### Reaching a target band gap in SrMg2As2 (P-3m1) by varying the thickness of a film with (10-11) faces

Goal: a band gap of 1.53 eV for SrMg2As2 (P-3m1), within 0.01 eV, by choosing the thickness of a film with (10-11) faces. Method: PBEsol, run in the unnamed code. Only the settings 6.8, 10.1, 13.5 and 16.9 Å are open to us.

At 16.9 Å, the first run yields 1.34 eV.

The first run used an extreme setting. Its value is too low. Only settings on one side remain. The next run uses 10.1 Å. It gives 1.41 eV.

The last step went the right way but not far enough. So the next run is at 6.8 Å, further on. It gives 1.53 eV.

The target was 1.53 eV. This result lies within the tolerance, so we stop after three runs.